I tried to identify which of 12 crystals that contain molybdenum has a maximum zone-centre phonon frequency without LO shift matching 234.9 cm⁻¹ within 20.0 cm⁻¹. For this I ran SevenNet-l3i5 calculations in SevenNet 0.13.0, one candidate at a time. For each candidate, the mean nearest-neighbour distance is known from earlier calculations, as shown in the following table.

```
candidate     structure  mean nearest-neighbour distance (Å)
Ti4V2MoN7           R3m                               2.0849
WMoGe             I-4m2                               2.5992
HfMo2       cubic Laves                               2.8361
Ti4AlMo2Sn         R-3m                               2.6295
Al2Mo              Cmmm                               2.6429
Zr3WMo2N6          P3m1                               2.2269
VMo2Si2N5           R3m                               1.9729
WMoO6              Pmm2                               1.8541
NbVMoSi6             P2                               2.5114
ZrNi6Mo            Pmm2                               2.4866
ReMoS6             P4/m                               2.2263
TaMoN2            P-3m1                               2.2304
```

I chose the next candidate based on earlier results for crystals that contain molybdenum, where a larger mean nearest-neighbour distance usually comes with a lower maximum zone-centre phonon frequency without LO shift. My first calculation was for NbVMoSi6, with a result of 390.1 cm⁻¹. The value was too high. I therefore picked Al2Mo, with a larger mean nearest-neighbour distance of 2.6429 Å, and got 366.2 cm⁻¹. Since the result was above the target, I moved to a larger mean nearest-neighbour distance and tried HfMo2 (2.8361 Å), which gave 235.0 cm⁻¹. So this is the crystal I was searching for, and I stopped at this point.